The question was which of 13 crystals that contain aluminium had a density of 8.05 g/cm³, within 0.20 g/cm³. We calculated the density one candidate at a time, with SevenNet-0 in SevenNet.

The mean atomic mass of every candidate was already known and was listed as follows.

<table>
<tr><th>candidate</th><th>structure</th><th>mean atomic mass (u)</th></tr>
<tr><td>Al2B2SbP3</td><td>Cm</td><td>36</td></tr>
<tr><td>TiNbAlMo</td><td>F-43m</td><td>66</td></tr>
<tr><td>TiAl2Ag</td><td>P4/mmm</td><td>52</td></tr>
<tr><td>CaAlF5</td><td>C2/c</td><td>23</td></tr>
<tr><td>Al3NiCu</td><td>P3m1</td><td>41</td></tr>
<tr><td>Al2Ga3InN6</td><td>Cm</td><td>38</td></tr>
<tr><td>AlGaIn2As2P2</td><td>Pmm2</td><td>67</td></tr>
<tr><td>Ti2Al2NiCu2Pt</td><td>P-4m2</td><td>66</td></tr>
<tr><td>AlInSbN</td><td>R3m</td><td>69</td></tr>
<tr><td>Sr2TaAlO6</td><td>Fm-3m</td><td>48</td></tr>
<tr><td>MgAlGaO4</td><td>R3m</td><td>26</td></tr>
<tr><td>AlBSbN</td><td>R3m</td><td>43</td></tr>
<tr><td>Lu2ScAlO6</td><td>P4/mmm</td><td>52</td></tr>
</table>

Earlier results for crystals that contain aluminium showed that those with a higher mean atomic mass mostly had a higher density. We used that to guide the choice.

We picked Lu2ScAlO6 to start with, and it came out at 7.59 g/cm³.

That was too low, so the next crystal had a higher mean atomic mass. It was Ti2Al2NiCu2Pt, with 66 u, and it gave 7.96 g/cm³.

That matched 8.05 g/cm³, which made this the crystal we had been after.